The aim is the biaxial strain in the (001) plane that brings the volume per atom of Al3AsN2 (I-4m2) to 13.655 Å³, within 0.010 Å³. Calculations with PET-OMAD-S in UPET 0.3.1 answer this. Calculations are available only at -1.5, -0.75, 0, +0.75 and +1.5 %.

We start at 0 %, which gives 13.726 Å³. The result is too high. It is known that stretching a crystal usually gives it more volume, which points to -1.5 %. The run at -1.5 % gives 13.575 Å³. A straight line through the last two runs reaches the target at about -0.71 %. The nearest available setting, -0.75 %, gives 13.652 Å³. This is within tolerance of the target, and the search ends.